At which pressure does the mean nearest-neighbour distance of HfTaSnS6 (P3m1) come to 2.5103 Å, within 0.0010 Å? This is answered with calculations using PBE+D3(BJ) in GPAW 26.7.0. The choice is limited to 0, 1, 2, 3 and 4 GPa, because runs were possible only at these settings.

Starting at 0 GPa gives a value of 2.5264 Å. Up to this point the value was too high. It is known that pressure usually brings the atoms closer together, so the search moved to 1 GPa and obtained 2.5207 Å.

The last two runs give a linear estimate of about 2.8 GPa. The nearest setting to this is 3 GPa, where the result is 2.5104 Å. The result lies close enough to 2.5103 Å to count as a match, and the search stopped here.

All of these runs are collected in the following table in the order they were carried out.

| pressure (GPa) | mean nearest-neighbour distance (Å) |
|---|---|
| 0 | 2.5264 |
| 1 | 2.5207 |
| 3 | 2.5104 |